At which share of N replaced by O does YSc2InN4 (P2/m) reach a maximum gap near the Fermi level of 1.437 eV, within 0.010 eV? This is determined by calculations with r2SCAN in VASP 6.6.1. The permitted settings are 0, 6.25, 12.5 and 25 %. No other values can be requested.

The search starts at 12.5 %, which gives 1.383 eV. Below target, direction unknown. Next run at 25 %: 1.439 eV. This is within the tolerance, and the search ends. The interpolated setting for exactly 1.437 eV is about 24.55 %.